## Finding the biaxial strain in the (001) plane that gives VCrS4 (P2/m) a chosen maximum atomic spin moment

We want to know at which biaxial strain in the (001) plane the maximum atomic spin moment of VCrS4 (P2/m) reaches 1.84 μB, within 0.02 μB. We answer this with PBE+D3(BJ) calculations in VASP 6.6.1. Runs are available at -2, -1, 0, +1 and +2 % and at no other settings.

The search opens with a run at 0 %, which gives 1.94 μB.
Since the result is above the target and one run gives no direction, we add a run at −1 %, which yields 1.85 μB.
The result is close enough to the target of 1.84 μB, and no further runs are needed.